### Adjusting biaxial strain in the (001) plane to reach a chosen density in Rb2Se (antifluorite)

The question addressed is which biaxial strain in the (001) plane gives Rb2Se (antifluorite) a density of 3.38 g/cm³ to within 0.01 g/cm³. The answer comes from a series of PBEsol calculations in GPAW. No runs can be made between the listed settings, which are -2.25, -1.5, -0.75 and 0 %.

The first run, at -2.25 %, gives 3.41 g/cm³.

The latest result is too high. The next setting is taken from the side indicated by the fact that stretching a crystal usually lowers its density, so the search proceeds to -0.75 %, where the value is 3.35 g/cm³.

Drawing a straight line through the two most recent results puts the target near -1.50 %, so the next run uses the closest available setting, -1.5 %, and obtains 3.38 g/cm³.

The value is close enough to the target, and the workflow ends the search at this point.